Biaxial strain in the (010) plane as a control parameter for the density of Si7GeSn2 (Cm)

For Si7GeSn2 (Cm), the biaxial strain in the (010) plane is sought at which the density comes to 3.525 g/cm³, with a tolerance of 0.010 g/cm³. The runs are PET-OMat-S calculations performed in UPET 0.3.1. Only the settings -2, -1, 0, +1 and +2 % are accessible to the calculations.

The initial run is made at −2 % and yields 3.710 g/cm³. The current value is too high. It is known that stretching a crystal usually lowers its density. The search therefore moves to −1 %, which yields 3.658 g/cm³. From a linear estimate based on the last two runs, the target lies at about +1.6 %. The next run is therefore made at +2 %, the nearest available setting, and gives 3.499 g/cm³. The results at −1 % and +2 % lie on opposite sides of the target. At +1 %, between these two settings, the value is 3.552 g/cm³. Between +1 % and +2 %, two neighbouring settings, the result passes through the target value of 3.525 g/cm³, yet neither setting gives a result within the tolerance. +2 % is the closer of the two, with 3.499 g/cm³. By linear interpolation, the target would be reached at about +1.5 %.